This section asks one question. What biaxial strain in the (001) plane gives Mg2ZnCd4HgTe8 (Imm2) a minimum direct gap of 0.619 eV, within 0.001 eV? Runs with PBE in the unnamed code settle it. We can compute results at -1, 0, +1 and +2 %, and at no other setting.

The search begins at +2 %, with a result of 0.482 eV. The search started from an extreme setting. That run gave a value that was too low. All remaining settings therefore lie on one side. The next choice was 0 %, which gave 0.615 eV.

The step helped but was too small. Going on to -1 % gives 0.618 eV. The value falls within the tolerance. The search took three runs in all.